Which of 8 crystals of space group R-3m has a volume per atom of 11.051 Å³, within 0.500 Å³? We calculate the volume per atom for one candidate at a time with LDA in SIESTA 5.4.2.

The table gives the known mean atomic mass of each candidate.

\begin{tabular}{lr}
\hline
candidate & mean atomic mass (u) \\
\hline
GePb & 139.9 \\
KInO2 & 46.5 \\
Sn2SeS & 87.1 \\
InAuSe2 & 117.4 \\
Hf2SiO & 100.3 \\
ScNbC2 & 40.5 \\
Ga3Pb2S2 & 98.2 \\
InTe & 121.2 \\
\hline
\end{tabular}

A guide for crystals of space group R-3m: when the mean atomic mass is higher, the volume per atom is mostly larger. Earlier results show this.

Hf2SiO is tried first. Its volume per atom is 14.528 Å³. The value is too high. Next comes Sn2SeS, whose mean atomic mass is lower, at 87.1 u. It gives 24.953 Å³. With Sn2SeS, the value moved away from the target. So the mean atomic mass does not settle the result by itself. We keep searching. Since the value is too high, the next candidate has a lower mean atomic mass. That is ScNbC2, with 40.5 u. Its result is 11.299 Å³. The target was 11.051 Å³, and this crystal meets it. We stop after three runs.